# Selection from films that contain nickel by work function

The search covers 11 films that contain nickel, with a target work function of 4.6 eV and a tolerance of 0.1 eV. Calculations are made with PBEsol in SIESTA, one candidate at a time. Earlier calculations give the following values of mean nearest-neighbour distance for the candidates.

| candidate | crystal structure | film | mean nearest-neighbour distance (Å) |
|---|---|---|---|
| Ni2Cu3(100) | C2/m | 3.6 Å | 2.3716 |
| Li2InNi(110) | F-43m | 10.8 Å | 2.5817 |
| VNiPt(001) | C2/c | 6.4 Å | 2.5020 |
| NiCu(11-20) | R-3m | 6.3 Å | 2.3978 |
| NiPtSi2(110) | P4mm | 4.6 Å | 2.3416 |
| FeCoNi(11-20) | P3m1 | 6.1 Å | 2.3635 |
| TaAlNiRu(110) | P4mm | 6.3 Å | 2.5354 |
| KNi2Se2(100) | I4/mmm | 3.9 Å | 2.4616 |
| NiSi2P3(100) | Imm2 | 10.5 Å | 2.2278 |
| NbInNi2(110) | P4/mmm | 6.6 Å | 2.5412 |
| NiGe(001) | Pnma | 11.5 Å | 2.3420 |

Earlier results for films that contain nickel show that those with a larger mean nearest-neighbour distance mostly have a smaller work function. This is used to guide the choice of candidates.

1. For NiPtSi2(110), the first candidate, the work function comes out as 4.9 eV.
2. Too high. A larger mean nearest-neighbour distance is chosen next, that of Ni2Cu3(100) (2.3716 Å), which yields 4.6 eV.

The search among the crystals ends here, since this one fulfils the condition.